In this part we want to find which of 12 crystals of space group I4/mmm that contain palladium has a volume per atom of 15.20 Å³, within 0.10 Å³. The volume per atom is calculated for one candidate at a time with PET-OMat-S in UPET 0.3.1.

For every candidate the mean atomic mass is already known, and we list it here.

| candidate | mean atomic mass (u) |
|---|---|
| Fe4Pd | 66 |
| TiPd3 | 92 |
| MnPd4 | 96 |
| Pd5B | 90 |
| Cs2PdI6 | 126 |
| Mn2NiPd | 69 |
| MnFe3Pd4 | 81 |
| NbPd3 | 103 |
| TaPd3 | 125 |
| Ni3Pd | 71 |
| Al2Pd3 | 75 |
| VPd3 | 93 |

For crystals of space group I4/mmm that contain palladium, a higher mean atomic mass usually goes along with a larger volume per atom, based on earlier results. This helped us choose the next candidate. We started with Al2Pd3, which gives 14.68 Å³. The result is too low. Pd5B, with a mean atomic mass of 90 u, is a candidate with a higher mean atomic mass, and it gives 14.31 Å³. The result for Pd5B is further from the target than before, which the rule of thumb did not predict. The mean atomic mass is only part of the story, and the search goes on. We are below the target, so we move to a higher mean atomic mass and take TiPd3 (92 u). The result is 15.18 Å³. So this is the crystal we were looking for.